### Search for the shear strain between [001] and [010] at which GeSnTe2 (Cm) reaches a given mean nearest-neighbour distance

Goal: a mean nearest-neighbour distance of 2.866 Å for GeSnTe2 (Cm), within 0.001 Å, by varying the shear strain between [001] and [010]. All runs use LDA in CP2K. Each run must use one of the following settings: 0, +1.2, +2.4 and +3.6 %.

At 0 %, the first calculation gives 2.877 Å. The first run was made at an end of the range, and its value exceeds the target. This leaves settings on one side only, and +2.4 %, run next, gives 2.870 Å. A straight line through the last two runs reaches the target at about +3.8 %. The nearest available setting, +3.6 %, gives 2.866 Å. The result lies within the tolerance of the target, and the search stops after three runs.